The bulk modulus across crystals that contain carbon and the search for a target value

Which of 11 crystals that contain carbon reaches a bulk modulus of 212 GPa within 6 GPa? We answer this by calculating each candidate in turn with PET-OMat-S in UPET.

Earlier calculations give the formation energy of each candidate, as the table lists.

| candidate | formation energy (eV/atom) |
|---|---|
| TaVCN (P3m1) | -0.726 |
| Si3Pb2C5 (C2) | 0.492 |
| Ti2AlW2C3 (P3m1) | -0.434 |
| ZrNb3C2 (Cm) | -0.518 |
| Sc6Cr2CN (Fm-3m) | -0.328 |
| ZrSi3Ge2C2 (Pm) | -0.027 |
| HfTiC2 (P6_3mc) | -0.397 |
| Si6SnC7 (R3m) | -0.028 |
| CaP2C (R-3m) | -0.072 |
| TiCrCN (R3m) | -0.747 |
| TaNbVCN2 (Pm) | -0.712 |

The search draws on earlier results for crystals that contain carbon, in which the bulk modulus is mostly lower where the formation energy is higher. We begin with Si6SnC7, which gives 186 GPa. Since the value lies below the target, we choose a lower formation energy and calculate CaP2C (-0.072 eV/atom), which gives 29 GPa. CaP2C breaks the rule of thumb, since its result moves away from the target. Other factors besides the formation energy matter, so the search continues. Since the value lies below the target, we choose a lower formation energy and calculate TiCrCN (-0.747 eV/atom), which gives 215 GPa. That matches the target of 212 GPa, and the search stops after three runs.